# Setting the transverse strain of CuPt (R-3m) through the choice of strain along [0001] under uniaxial stress

For CuPt (R-3m), which strain along [0001] under uniaxial stress brings the transverse strain to 0.40 %, within 0.06 %? Each trial is an MEAM calculation in LAMMPS 22 Jul 2025. The available settings are -2, -1, +1 and +2 %. There are no runs at any other setting.

We start at -1 %. That gives 0.29 %. We know that a crystal that is stretched in one direction usually shrinks across it. With the current value too low, that points to -2 %, and the run there gives 0.60 %. So the target of 0.40 % is bracketed by the neighbours -2 % and -1 %, yet both fall outside the tolerance. That ends the search with no setting found. -1 % is closest, giving 0.29 %. On a straight line between the two, the target would sit at about -1.4 %.